A target shear modulus of 21.19 GPa for Cd5HgS6 (Pm), within 0.60 GPa, is approached by varying the share of Cd replaced by Zn, with each run computed using MACE-MPA-0+D3(BJ) in MACE. Calculations were restricted to 20, 60, 80 and 100 %.

A value of 15.05 GPa results from the initial calculation at 20 %. The value from the first run at an extreme setting was found to be too low, which left settings on one side only. 60 % was taken next and gave 21.40 GPa. With this value, the target of 21.19 GPa is reached within the tolerance after two runs, and the search was stopped. An interpolated setting of about 58.7 % is obtained for a value of exactly 21.19 GPa.